Task: find which of 11 crystals that contain silicon has a volume per atom of 26.2 Å³, within 0.6 Å³. The volume per atom is calculated for one candidate at a time with PET-MAD-S 1.6 in UPET. Candidates and their known mean atomic masses:

\begin{tabular}{lrr}
\hline
candidate & structure & mean atomic mass (u) \\
\hline
SrCdSi3 & I4mm & 56.86 \\
Si5Ge7 & C2 & 54.07 \\
BaNaLi4Si2 & Pmm2 & 30.53 \\
Si2Sn2Se7S & P1 & 73.20 \\
HfSi2Ge2SnN8 & Pm & 43.62 \\
Si2C & P3m1 & 22.73 \\
SiSn & P-6m2 & 73.40 \\
Si4Ge3Pb3 & Cm & 95.18 \\
SiGe3Sn2 & Cmc2\_1 & 80.57 \\
Si3SnO8 & C2/m & 27.58 \\
TaSi3C4 & P3m1 & 39.16 \\
\hline
\end{tabular}

Among crystals that contain silicon, a higher mean atomic mass has mostly gone with a larger volume per atom in earlier results, and the search uses this to choose the next candidate. Run 1: BaNaLi4Si2, 22.4 Å³. Since the result is below target, HfSi2Ge2SnN8 is chosen for its higher mean atomic mass of 43.62 u. It gives 13.0 Å³. The result for HfSi2Ge2SnN8 moved away from the target, against the rule of thumb. Mean atomic mass is therefore not the only factor. The search continues. Since the result is below target, SiGe3Sn2 is chosen for its higher mean atomic mass of 80.57 u. It gives 26.1 Å³. This is the crystal that was looked for, and the search ends.